## Tuning the volume per atom of Si3Ge3N8 (Cc) by varying the biaxial strain in the (001) plane

This search looked for the biaxial strain in the (001) plane that gave Si3Ge3N8 (Cc) a volume per atom of 11.779 Å³, within 0.020 Å³. The volume per atom was calculated with PBEsol, using VASP. Runs were possible only at the settings 0, +1, +2 and +3 %, so the calculations were limited to these values.

At 0 %, the first calculation gave 11.466 Å³.

At this point the value was too low. From physics, stretching a crystal usually gives it more volume. Following this, +2 % was run next and gave 11.791 Å³.

This result was close enough to the target of 11.779 Å³, and the search was stopped after two runs.

By interpolating between the runs, I estimated that exactly 11.779 Å³ would be reached at about +1.93 %.